The question here is which biaxial strain in the (0001) plane gives GeBi3SbTe7 (P3m1) a volume per atom of 34.096 Å³, within 0.040 Å³. It is answered by a series of rVV10 calculations in the unnamed code. Calculations are available only at the settings -2.25, -1.5, -0.75 and 0 %.

The first run, at 0 %, gives 34.354 Å³. It is established that stretching a crystal usually gives it more volume. Since the value so far is too high, the search moved to -1.5 %, where the calculation gave 33.875 Å³.

The last two results, joined by a straight line, point to about -0.81 %. Since the nearest available setting is -0.75 %, the next run is made there. It gives 34.113 Å³. This meets the target of 34.096 Å³ within the tolerance, and the search concludes after three runs.